Using MACE-MPA-0 in MACE, we search for the biaxial strain in the (11-20) plane that gives CoNiPd (P3m1) an in-plane stress of -10.409 GPa, within 1.000 GPa. Only the settings -3, -1.5, +1.5 and +3 % were available for the calculations.

At +1.5 %, the first calculation gives 4.928 GPa. The value so far is too high. Since more stretching needs more tensile stress, the next setting should lie on the side that corrects this, so we try -3 %, which gives -11.013 GPa. That is close enough to the target of -10.409 GPa, and the search stops after two runs.